## Searching over the biaxial strain in the (001) plane for a target volume per atom in Co3Ni2Si10 (Immm)

For Co3Ni2Si10 (Immm), which biaxial strain in the (001) plane gives a volume per atom of 13.010 Å³, to within 0.040 Å³? Calculations with PBEsol, run in VASP, will tell us. The runs are restricted to -3, -1.5, 0, +1.5 and +3 %, and no other settings can be used.

At +1.5 %, the first calculation gives 12.836 Å³.

Our value is too low. It is known that stretching a crystal usually gives it more volume, so the search continues with +3 %. This gives 13.028 Å³. This is within the tolerance, so the search stops here.